The task is to find the share of Ta replaced by Nb that brings the volume per atom of Ta5VN6 (P-6) to 11.041 Å³, within 0.004 Å³, with SCAN calculations in VASP 6.6.1. No settings other than 0, 20, 60, 80 and 100 % were accessible to the calculations.

The initial run at 80 % yields 11.024 Å³.

Since the value is too low and one run leaves the direction open, the next run is at 100 %, giving 11.041 Å³.

This lies within the tolerance, and the search ends after two runs.